Target: density of Sr2HfTiO6 (P4/mmm) equal to 6.41 g/cm³ (tolerance 0.03 g/cm³). Varied: pressure. Method: PBE, Quantum ESPRESSO. Calculations are available only at 0, 5, 10 and 15 GPa.

The search starts at 0 GPa, which gives 6.21 g/cm³. Value so far: too low. Physically, pressure raises the density. The search therefore moves to 5 GPa, with the result 6.39 g/cm³. That lies within the tolerance, so no further runs are made.